## A search among crystals of space group P4/mmm for a chosen density

Calculations in MACE with MACE-MPA-0 give the density of one candidate at a time. The search covers 14 crystals of space group P4/mmm. The target is 19.08 g/cm³, within 0.40 g/cm³.

The table lists the known mean atomic mass of each candidate:

<table>
<tr><th>candidate</th><th>mean atomic mass (u)</th></tr>
<tr><td>SrTi2PbO6</td><td>48.65</td></tr>
<tr><td>WSnO4</td><td>61.09</td></tr>
<tr><td>HfSiGe2O6</td><td>44.78</td></tr>
<tr><td>Hf3SnPb2O9</td><td>80.84</td></tr>
<tr><td>La2VCrO6</td><td>47.68</td></tr>
<tr><td>ZrVAl6</td><td>38.01</td></tr>
<tr><td>AlBiN2</td><td>65.99</td></tr>
<tr><td>FePdIr6</td><td>164.45</td></tr>
<tr><td>NbW3C4</td><td>86.56</td></tr>
<tr><td>ZnPbSeS</td><td>95.90</td></tr>
<tr><td>Al5Ni</td><td>32.27</td></tr>
<tr><td>Ca2NbAlO6</td><td>29.60</td></tr>
<tr><td>Zr3NbN4</td><td>52.83</td></tr>
<tr><td>CsPbI2Br</td><td>134.76</td></tr>
</table>

Earlier results for crystals of space group P4/mmm show a trend. Those with a higher mean atomic mass mostly have a higher density. This guides the choice.

1. Candidate one is NbW3C4. Its calculated density is 13.34 g/cm³.
2. The value is below the target. Next is CsPbI2Br, with a higher mean atomic mass of 134.76 u. It gives 4.52 g/cm³.
3. CsPbI2Br did not follow the trend. Its result lies further from the target. Clearly mean atomic mass is only part of the picture. The search goes on. We are below the target, so a crystal with a higher mean atomic mass comes next. For FePdIr6, with 164.45 u, the value is 19.08 g/cm³.

It meets the tolerance. This crystal is the answer, found after three runs.